At which biaxial strain in the (0001) plane does the strain normal to the plane of V2Te3 (R-3) reach 0.96 %, within 0.20 %? This is determined by calculations with PBE in Quantum ESPRESSO. No settings other than -2, -1, +1 and +2 % were considered in the calculations.

A first run is made at +2 %. It gives -1.93 %. The next run used -1 %, which gave 0.97 %. This setting was chosen on the side indicated by physics, since a crystal that is stretched in a plane usually gets thinner across it and the preceding value was too low. The deviation from the target is within the tolerance. The search was therefore closed. Interpolation between the runs places the exact value of 0.96 % at about -0.99 %.